The candidates are 15 crystals that contain aluminium. The goal is a maximum zone-centre phonon frequency without LO shift of 904.79 cm⁻¹, within 20.00 cm⁻¹. We calculate the maximum zone-centre phonon frequency without LO shift of one candidate after another, with MACE-MPA-0 in MACE. The candidates and their known mean atomic mass are listed here.

```
candidate           mean atomic mass (u)
Al3In2Sb4As (R3m)                     87
AlGa2BN4 (Pm)                         29
Gd2ScAlO6 (P4/mmm)                    48
Al3Ga3As5N (Pmm2)                     57
AlGaCu2O4 (P2/m)                      36
NbAlC2 (P4/mmm)                       36
AlGaBP3 (C222_1)                      33
Al3Ga3AsP5 (P3m1)                     43
ScAl2BiO6 (R32)                       40
YAl2BO6 (R32)                         25
Al3BSb2As2 (Amm2)                     61
Al2Ga3InSb6 (Cm)                      92
Ti2AlPt (P4/mmm)                      79
CrAlNi6 (P4/mmm)                      54
HfAl2SnO6 (R3)                        45
```

Among crystals that contain aluminium, earlier results link mean atomic mass and maximum zone-centre phonon frequency without LO shift. A higher mean atomic mass mostly means a lower maximum zone-centre phonon frequency without LO shift. We pick candidates on that basis. The first candidate is Gd2ScAlO6. Its maximum zone-centre phonon frequency without LO shift comes out as 786.83 cm⁻¹. The value is too low. A lower mean atomic mass should help, so we try AlGaCu2O4 (36 u). It gives 670.17 cm⁻¹. This is further from the target, not closer. So the mean atomic mass is not the only factor. We go on with the search after AlGaCu2O4. Since the value is too low, a crystal with a lower mean atomic mass is chosen next. This is AlGa2BN4, with 29 u, and it gives 864.95 cm⁻¹. Linear estimate for the mean atomic mass: about 28 u. Nearest remaining candidate: YAl2BO6, with 25 u. Result: 892.11 cm⁻¹. The result meets 904.79 cm⁻¹. This is the crystal we sought, found after four runs.